At which number of layers does the ionisation energy of MoSe2 (P6_3/mmc) reach 5.034 eV, within 0.010 eV? We answer this with calculations using PBE+D2 in Quantum ESPRESSO. Before these calculations, the crystal structures had been relaxed with a different method, rVV10. Runs are available at 1, 2, 3 and 4 layers and at no other settings.

Starting at 3 layers, the calculation returns 5.062 eV. Since the value is too high and one run gives no direction, we probe at 1 layer. This gives 5.318 eV. That was the wrong direction. Turning around, we try 4 layers and get 5.036 eV. This lies within the tolerance, so we are done.

For reference, here are all the runs from this section, in the order they were carried out.

```
layers	ionisation energy (eV)
3	5.062
1	5.318
4	5.036
```